### Finding the strain along [001] under uniaxial stress that gives Cd2CuAuPb2 (F222) a chosen volume per atom

The question here is at which strain along [001] under uniaxial stress the volume per atom of Cd2CuAuPb2 (F222) reaches 23.044 Å³, to within 0.030 Å³. We answer it with PBE calculations in Quantum ESPRESSO. The set of possible runs is fixed: -3, -1.5, 0, +1.5 and +3 %.

At 0 %, the first value obtained is 23.133 Å³. The current value is too high. It is known that stretching a crystal usually gives it more volume, so -3 % is the sensible next step. The run at -3 % gives 22.944 Å³. Drawing a straight line through the last two results puts the target at roughly -1.4 %. We therefore run at -1.5 %, the closest setting available, and get 23.030 Å³. That meets the target: at -1.5 %, the value is 23.030 Å³, close enough to 23.044 Å³, after three runs in all.